I looked for the pressure at which the lattice parameter c of Ca2N (R-3m) hits 18.544 Å (tolerance 0.040 Å), using PBE in SIESTA. Runs are only available at 0, 1, 2 and 3 GPa.

A first run at 0 GPa gives 19.043 Å. Pressure usually shortens the lattice parameters. With the current value too high, that points to 1 GPa, and the run there gives 18.755 Å. Drawing a straight line through the last two results gives about 1.7 GPa. At 2 GPa, the closest setting, the result is 18.522 Å. That is close enough, so the search stops after three runs.